This memo sets out a search for the biaxial strain in the (001) plane giving TaNb2AsO10 (Pm) a band gap of 1.47 eV within 0.01 eV, using PBEsol calculations in SIESTA. Relaxed structures from r2SCAN served as the starting point for these calculations. Calculations can only be run at the following settings: -2.25, -1.5, -0.75 and 0 %.

A first calculation at 0 % yields 1.30 eV.
Because the first setting was at the edge of the range and its value was too low, the remaining settings all lie in one direction. −0.75 % follows and returns 1.34 eV.
The change was in the right direction but insufficient, so we went on to −2.25 %, which gives 1.46 eV.
The result is within tolerance of the target of 1.47 eV, and the search closes here.